Finding the pressure that gives V (bcc) a target mean nearest-neighbour distance

At which pressure does the mean nearest-neighbour distance of V (bcc) reach 2.5462 Å, within 0.0030 Å? You answer this with PET-MAD-S 1.6 calculations in UPET. For this task, you pick your runs from 0, 2.5, 5, 7.5 and 10 GPa and from nothing else.

At 0 GPa, the first calculation yields 2.5963 Å. So far the result is too high. We know that pressure usually brings the atoms closer together. This tells us which side to search, and the next run uses 5 GPa, which gives 2.5617 Å. From a linear estimate, the target lies at about 7.2 GPa. You run the nearest setting, 7.5 GPa, which gives 2.5462 Å. This lies within the tolerance, so the search stops.

The table below lists every run described above, in the order in which they were made.

| pressure (GPa) | mean nearest-neighbour distance (Å) |
|---|---|
| 0 | 2.5963 |
| 5 | 2.5617 |
| 7.5 | 2.5462 |